Calculations with PBE in the unnamed code were run for Co2NiPdGe4 (Pm) to find the biaxial strain in the (001) plane giving a volume per atom of 14.298 Å³, within 0.010 Å³. Runs were limited to -0.75, 0, +0.75 and +1.5 %, and the answer was sought among these settings only.

We started at 0 %, which gave 14.198 Å³.

The next setting followed from physics: stretching a crystal usually gives it more volume. As the value was too low, we ran +0.75 %, which gave 14.295 Å³.

That result was close enough to 14.298 Å³, so the search stopped after two runs.